# A target work function among films that contain germanium

Which of 14 films that contain germanium reaches a work function of 3.89 eV, within 0.06 eV? We answer this with PBEsol in VASP, calculating one candidate at a time. The table below shows the mean nearest-neighbour distance of each candidate, as found in earlier calculations.

```
candidate,crystal structure,film,mean nearest-neighbour distance (Å)
LaCu2Ge2(100),I4/mmm,4.2 Å,2.524
Ge4SnC(11-20),P3m1,3.9 Å,2.227
MoSiGe(001),–,"8 Å, Ge at the surface",2.595
Pt2SiGe(100),Pmma,7.3 Å,2.455
WSiGe(110),I4mm,6.9 Å,2.541
NbGe2(001),I4/mmm,8.5 Å,2.632
HfTiSiGe(010),P2_1/m,5.5 Å,2.524
GeSn2Pb(11-20),P3m1,9.0 Å,2.804
Ni2Ge(11-20),P6_3/mmc,7.9 Å,2.350
RuGeO4(010),Cmmm,6.3 Å,1.858
Na6ZnGe2(010),C2/m,7.8 Å,2.772
TiSiGe(001),C2/c,6.5 Å,2.569
Ti2WSi3Ge3(100),–,"8 Å, Ge at the surface",2.565
LaCuGe(11-20),P6_3/mmc,4.3 Å,2.564
```

Among films that contain germanium, a larger mean nearest-neighbour distance mostly goes with a smaller work function, according to earlier results. The search uses this to pick candidates. We start with Ni2Ge(11-20), whose work function comes out as 4.99 eV. That is too high, so the next candidate has a larger mean nearest-neighbour distance: NbGe2(001), at 2.632 Å. It gives 4.19 eV. A linear estimate from the last two results places the target near a mean nearest-neighbour distance of 2.738 Å. The closest remaining candidate is Na6ZnGe2(010), at 2.772 Å, which yields 3.09 eV. The results so far and the search rule suggest that the wanted crystal should have a mean nearest-neighbour distance between 2.632 Å and 2.772 Å. No untried candidate falls in this range, so the search stops here. Across three runs, the closest value is 4.19 eV, for NbGe2(001).